Search among crystals that contain germanium for a given volume per atom

Goal: among 14 crystals that contain germanium, find one with a volume per atom of 16.92 Å³ within 0.50 Å³. The volume per atom is computed with SevenNet-l3i5 in SevenNet for one candidate after another.

I start from the mean atomic mass, which is available for all candidates:

\begin{tabular}{lrr}
\hline
candidate & structure & mean atomic mass (u) \\
\hline
ZnCr4GeC2 & P-6m2 & 46.25 \\
ZnCo2Ge & Heusler & 63.97 \\
HfW2GeO10 & Pmm2 & 55.63 \\
HfSiGe2O8 & P2 & 39.99 \\
Zn2Ge2As3P & C2 & 66.47 \\
SiGe4 & Imma & 63.72 \\
CeLuMgGe2 & Cmmm & 96.93 \\
GeO2 & I4\_1/amd & 34.88 \\
LuTaGe2O6 & P4/mmm & 59.72 \\
CoGe3 & P4\_2/mnm & 69.21 \\
MgGeO3 & Pnma & 28.99 \\
Si4Ge3C & P-43m & 42.78 \\
Ru4GeSn3 & R3 & 104.13 \\
Ge3SnO8 & P2 & 38.72 \\
\hline
\end{tabular}

I picked the candidate using earlier results for crystals that contain germanium, where the volume per atom is mostly larger when the mean atomic mass is higher. Starting with HfW2GeO10, I obtain a volume per atom of 13.10 Å³. Below the target, so next comes CoGe3, whose mean atomic mass is higher at 69.21 u. It gives 17.16 Å³. This crystal meets the criterion, so I stopped after two runs.